Which of 14 films that contain chlorine has an electron affinity of 0.670 eV, within 0.100 eV? We calculate the electron affinity one candidate at a time with r2SCAN in GPAW. Earlier calculations already provide the mean nearest-neighbour distance for every candidate, listed here.

| candidate | crystal structure | film | mean nearest-neighbour distance (Å) |
|---|---|---|---|
| CsCl(110) | CsCl type | 5.6 Å | 3.50 |
| LiCl(110) | rock salt | 5.4 Å | 2.49 |
| InCl(100) | Cmcm | 6.4 Å | 2.74 |
| CsGeBr2Cl(010) | Cm | 12.0 Å | 2.69 |
| BaCl2(001) | Pnma | 18.7 Å | 3.10 |
| Cs2TeCl6(111) | Fm-3m | 18.1 Å | 2.80 |
| NaCl(001) | rock salt | 11.2 Å | 2.78 |
| CaCl2(111) | fluorite | 3.8 Å | 2.94 |
| CsCrCl3(100) | C2/m | 6.2 Å | 2.62 |
| Rb2SnCl6(111) | Fm-3m | 5.8 Å | 2.66 |
| CsGeCl3(11-20) | R3m | 7.7 Å | 2.58 |
| KCl(110) | – | 8 Å, K at the surface | 3.23 |
| Cd2PCl(11-20) | P3m1 | 8.6 Å | 2.50 |
| Rb2KCl3(110) | – | 8 Å, Rb at the surface | 3.30 |

In earlier results for films that contain chlorine, the mean nearest-neighbour distance and the electron affinity mostly moved in opposite directions, with a larger mean nearest-neighbour distance matching a smaller electron affinity. This informs which candidate comes next.

First, KCl(110): the result is 0.832 eV.

The result exceeds the target. We move to a larger mean nearest-neighbour distance and take Rb2KCl3(110) (3.30 Å), which yields 0.618 eV.

The result is close enough to 0.670 eV, and this crystal completes the search.